The aim here is to find the share of Ge replaced by Sb at which SiGe7 (R3) has a density of states near the Fermi level of 0.308 states/eV per atom, within 0.006 states/eV per atom, using LDA calculations in VASP 6.6.1. Structural relaxation was carried out separately, using PBEsol, before the properties were calculated. The permitted settings are fixed at 0, 3.57, 7.14 and 14.29 %, and no other values can be requested.

Starting at 14.29 % gives a value of 0.324 states/eV per atom.

The first run used a setting at the end of the available range, and its result was too high. Only settings on one side therefore remain, and the next to try is 7.14 %, which gives 0.306 states/eV per atom. As this falls within the tolerance, the search is complete after two runs.